This section concerns the pressure needed for the minimum direct gap of H3C8N2O2 (P2_1) to reach 1.607 eV, within a tolerance of 0.005 eV. I ran MN15-L calculations in VASP 6.6.1 at successive settings. Before these calculations, I had relaxed all structures with r2SCAN+D3(BJ). Calculations can be carried out only at the following settings: 0, 1.5, 3, 4.5 and 6 GPa.

I started the search at 0 GPa, which gave 1.649 eV. Starting from an extreme setting gave a value that was too high. With every remaining setting on one side, 3 GPa was tried next, and the result was 1.582 eV.

The last two runs, joined by a straight line, point to about 1.9 GPa. At 1.5 GPa, the closest available setting, I obtained 1.609 eV. With this value inside the tolerance, I stopped the search after three runs in total.